Using VASP at the MVS level, we calculate the effective electron mass of 9 crystals that contain silicon one at a time until a value of 0.213 mₑ, within 0.010 mₑ, is found. The calculations employ structures relaxed in advance with r2SCAN. Previously computed values of the band gap are collected for all candidates in the following table.

```
candidate              band gap (eV)
SiSn3O8 (P-4m2)                 3.32
Si2GeSn3N8 (Cm)                 2.01
Si3SnO8 (P-4m2)                 4.84
ZrSi3C4 (Amm2)                  1.21
NbRhSi (half-Heusler)           0.68
HfSi3C4 (Amm2)                  1.38
SiSn2N4 (P2_1/m)                2.10
SiSn5N8 (Pm)                    1.48
Si5SnN8 (Pm)                    4.10
```

For crystals that contain silicon, earlier data suggest that the effective electron mass is mostly larger where the band gap is larger, which is used to direct the search.

The initial calculation, for ZrSi3C4, returns an effective electron mass of 0.423 mₑ.

As this exceeds the target, a crystal with a smaller band gap is chosen next: NbRhSi, with 0.68 eV, which gives 0.209 mₑ.

The target is reproduced within the tolerance, and this crystal is accordingly selected.